# Finding a crystal with a wanted effective electron mass among crystals that contain indium

The task is to pick from 12 crystals that contain indium the one whose effective electron mass is 0.927 mₑ, to within 0.020 mₑ. Each candidate in turn is calculated with LDA, using CP2K 2026.2. PBEsol was used for the relaxation that preceded these calculations.

The band gap of every candidate is known from earlier calculations. The table lists them.

```
candidate     structure  band gap (eV)
ScIn2B3N6          P31m            1.7
Y2ScInF12         I-42m            5.2
AlGaInN3             Cc            1.4
Sc3InN4          I4/mmm            0.5
In2SiGeO7            Cm            2.3
ScAl2InO6         P-3m1            2.8
ScGa2In3N6           Cm            0.8
Al3In2As5           R3m            0.6
MgGa3InCdO8         R3m            1.8
InAsO4           P3_121            2.3
Zn2AlGa2InO8         Pm            1.4
Al2GaIn2P5          R3m            0.9
```

Among crystals that contain indium, those with a larger band gap mostly have a larger effective electron mass, according to earlier results. The search follows this. First comes ScAl2InO6, with a result of 0.453 mₑ. Since the value is too low, the next candidate has a larger band gap. That is Y2ScInF12, with 5.2 eV. Its result is 0.938 mₑ. The search succeeds with Y2ScInF12, at 0.938 mₑ, after two runs.